This search looks for the biaxial strain in the (11-20) plane at which the density of AlGa5Sb6 (P3m1) comes to 5.340 g/cm³, to within 0.010 g/cm³. r2SCAN calculations, run in VASP. The available settings are -1.5, -0.75, 0, +0.75 and +1.5 %, and no others can be run.

Starting at +0.75 %: 5.231 g/cm³. Current result: too low. Because stretching a crystal usually lowers its density, −0.75 % is the setting to try next. The run gives 5.346 g/cm³. This is within tolerance of the target, so the search ends.